# On the pressure required for a given band gap of Ga7InSe7S (P3m1)

I searched for the pressure that gives Ga7InSe7S (P3m1) a band gap of 1.11 eV, accepting a deviation of 0.02 eV. All runs used r2SCAN+D3(BJ) with GPAW. It should be said that the calculations are restricted to 0, 1.5, 3, 4.5 and 6 GPa.

At 0 GPa, the calculation gives 1.36 eV. With the first run at the end of the available range giving a value that is too high, all remaining settings lie on one side of it. Of these, 3 GPa is tried next and gives 1.21 eV. Linearly, the target would be reached at about 5.0 GPa. The nearest setting available is 4.5 GPa, and it yields 1.12 eV. With the result inside the tolerance, the search stops at this point.